Goal: an ionisation energy of 4.721 eV, to within 0.070 eV. The candidates are 16 films that contain selenium. PBEsol calculations in VASP are run for one at a time. We start from earlier calculations. They give the following mean nearest-neighbour distance for the candidates.

| candidate | crystal structure | film | mean nearest-neighbour distance (Å) |
|---|---|---|---|
| Cd5Se2S3(100) | I-4m2 | 4.2 Å | 2.485 |
| NaSbTeSe(11-20) | R3m | 4.2 Å | 2.687 |
| CsGaSe3(010) | P2_1/c | 19.2 Å | 2.629 |
| MgZnSeS(11-20) | P3m1 | 4.0 Å | 2.316 |
| NaBiSeS(11-20) | R3m | 4.1 Å | 2.603 |
| Be4CdSe5(100) | I-4m2 | 3.7 Å | 2.172 |
| Be3Te2Se(110) | – | 12 Å, Se at the surface | 2.316 |
| MgZn2Te2Se(100) | Imm2 | 4.3 Å | 2.492 |
| InCuSe2(11-20) | R3m | 4.1 Å | 2.422 |
| Bi3SbTe4Se2(010) | Cm | 8.6 Å | 2.776 |
| Mg5SeS4(11-20) | R3m | 8.1 Å | 2.400 |
| Cd3TeSeS(010) | Cm | 4.3 Å | 2.528 |
| Cd2Pb3Se5(010) | C2/m | 9.0 Å | 2.813 |
| CdSe(110) | – | 9 Å, Se at the surface | 2.590 |
| Bi2TeSe(11-20) | R-3m | 4.7 Å | 2.744 |
| MgZn2Se3(11-20) | P3m1 | 6.1 Å | 2.419 |

Among films that contain selenium, a larger mean nearest-neighbour distance mostly goes with a lower ionisation energy. Earlier results show this. We use it to pick the next candidate.

Candidate one is Be3Te2Se(110). Its calculated ionisation energy is 5.214 eV. The value is above the target. Next is Cd5Se2S3(100), with a larger mean nearest-neighbour distance of 2.485 Å. It gives 5.750 eV. For Cd5Se2S3(100), the value went the wrong way. So mean nearest-neighbour distance alone does not decide the result. We continue. Since the value exceeded the target, Bi3SbTe4Se2(010), with a larger mean nearest-neighbour distance of 2.776 Å, was calculated next, yielding 4.724 eV. The result matches 4.721 eV within the tolerance. The search among the crystals stops here.